At which strain along [0001] under uniaxial stress does the volume per atom of TiSiC2 (P3m1) reach 11.75 Å³, within 0.01 Å³? Calculations with MACE-MPA-0 in MACE 0.3.16 answer this. The choice is limited to -3, -2, -1 and 0 %, since these are the only settings at which runs can be made.

The first run, at 0 %, gives 11.95 Å³. It is known that stretching a crystal usually gives it more volume. As the value obtained so far is too high, the search moves to -2 %, and the result there is 11.82 Å³.

The last two results, joined by a straight line, reach the target at about -3.1 %. A run at -3 %, the nearest setting, gives 11.76 Å³. Since this falls within the tolerance, the search is complete after three runs.